Adjusting uniaxial strain along z to reach a target volume per atom in SiO2 (P3_221)

At which uniaxial strain along z does SiO2 (P3_221) have a volume per atom of 13.48 Å³, to within 0.02 Å³? Calculations with PBE in the unnamed plane-wave code are used to answer this. For now, the runs are limited to the settings 0, +0.75, +1.5, +2.25 and +3 %.

At +1.5 %, the first result is 13.57 Å³. So far the result is too high. It is known that stretching a crystal usually gives it more volume. Following this, the search moves to 0 % and obtains 13.37 Å³. Next, +0.75 % is chosen as the setting nearest to +0.83 %, where a straight line through the last two runs meets the target. It gives 13.47 Å³. That is close enough to 13.48 Å³, and the search stops after three runs.